The volume per atom of V3Sn (P6_3/mmc) is to be brought to 15.44 Å³, within 0.04 Å³. The required pressure is found by runs with PET-OMat-S, done in UPET 0.3.1. Only the settings 0, 2, 4 and 8 GPa are available for runs.

The starting point is 0 GPa. There, 15.68 Å³ is found. 4 GPa is chosen next. The reason is that the current value is too high and pressure lowers the volume per atom. The run at 4 GPa gives 15.20 Å³. By a linear estimate, about 2.0 GPa is needed. This is rounded to 2 GPa. There, 15.42 Å³ is obtained. This is within the tolerance, and the search ends.